### Selection of crystals that contain hafnium by volume per atom

The search seeks, among 11 crystals that contain hafnium, one with a volume per atom of 11.07 Å³ to within 0.30 Å³, calculating each candidate in turn with r2SCAN+SOC in the unnamed plane-wave code.

The table lists the known mean atomic mass of every candidate.

```
candidate,structure,mean atomic mass (u)
HfZn3Ga3,R-3m,83.4
HfTa2C3,I4/mmm,96.1
Hf2TiC3,I4/mmm,73.5
HfMo2,cubic Laves,123.5
ZrHfO4,I4_1/a,55.6
HfInN2,P4/mmm,80.3
ZrHfNbN3,P3m1,67.4
ZrHfN2,P-6m2,74.4
HfN,rock salt,96.2
HfTi3N4,Pmmm,47.3
HfO2,P4_2/nmc,70.2
```

The choice is guided by earlier results for crystals that contain hafnium, in which the volume per atom is mostly larger where the mean atomic mass is higher.

Starting with HfN, the result is 11.57 Å³.

Too high, so the search turns to a lower mean atomic mass, choosing HfTa2C3 (96.1 u), which gives 11.49 Å³.

To lower the result, HfZn3Ga3, with a lower mean atomic mass of 83.4 u, is calculated next: 17.69 Å³.

Against the rule of thumb, HfZn3Ga3 lies further from the target, a sign that mean atomic mass is not all that counts. To lower the result, HfTi3N4, with a lower mean atomic mass of 47.3 u, is calculated next: 10.10 Å³.

The last two results, joined by a straight line, point to a mean atomic mass near 51.9 u. Among those left, ZrHfO4 at 55.6 u is closest, and it gives 11.19 Å³.

This meets the target of 11.07 Å³ within the tolerance, so the crystal is the one looked for.